At which pressure does the band gap of MgSn5O6 (P4mm) come to 0.448 eV, within 0.040 eV? This question is addressed by HSE06@PBE calculations performed with GPAW. The geometries used here were obtained from earlier relaxations with rev-vdW-DF2. No settings other than 0, 1.5, 3, 4.5 and 6 GPa were included in the calculations.

An initial run at 0 GPa yields 1.129 eV. The starting setting lay at the end of the available range and produced a value that was too high. Only settings on one side are thus admissible, and 1.5 GPa, tested next, gives 0.815 eV.

A linear estimate based on the last two runs places the target near 3.3 GPa. The closest setting available is 3 GPa, which yields 0.601 eV. From a linear estimate through the last two points, the target should lie at roughly 4.1 GPa. At 4.5 GPa, the closest available setting, we obtain 0.464 eV. As this matches 0.448 eV within the tolerance, the procedure is complete after four runs.

A chronological summary of all runs discussed above is provided in the table that follows.

```json
[
  {"pressure (GPa)": 0, "band gap (eV)": 1.129},
  {"pressure (GPa)": 1.5, "band gap (eV)": 0.815},
  {"pressure (GPa)": 3, "band gap (eV)": 0.601},
  {"pressure (GPa)": 4.5, "band gap (eV)": 0.464}
]
```